### Screening crystals of space group Pmm2 by formation energy

We search 10 crystals of space group Pmm2 for a formation energy of −1.804 eV/atom, within 0.100 eV/atom. Each candidate is calculated in turn with PBEsol in Quantum ESPRESSO. The candidates and their known mean atomic mass are listed here.

| candidate | mean atomic mass (u) |
|---|---|
| BaHf2PbO6 | 80 |
| Ca2ZrTiO6 | 32 |
| Fe4TeSe3 | 73 |
| Ni3Si2Ge | 51 |
| In6As4PN | 86 |
| Al2GaBSb4 | 78 |
| TaCd2SbAs4 | 103 |
| Ni3Ag3Sn2 | 92 |
| Ga6Sb5P | 88 |
| NiIrSi2 | 77 |

The choice is guided by earlier results for crystals of space group Pmm2. In these, the formation energy is mostly higher where the mean atomic mass is higher.

1. The first candidate is TaCd2SbAs4. Its formation energy comes out at 0.132 eV/atom.
2. Too high. Next is Fe4TeSe3, whose mean atomic mass is lower at 73 u. The result is −0.053 eV/atom.
3. This is too high. A crystal with a lower mean atomic mass is next: Ni3Si2Ge, with 51 u. It gives −0.426 eV/atom.
4. The result exceeds the target. We move to Ca2ZrTiO6, with a lower mean atomic mass of 32 u, and get −3.240 eV/atom.

Result: none found. The search rule and the data collected place the mean atomic mass of the wanted crystal between 32 u and 51 u. Every candidate not yet tried lies outside this range. The closest value was Ni3Si2Ge's, at −0.426 eV/atom.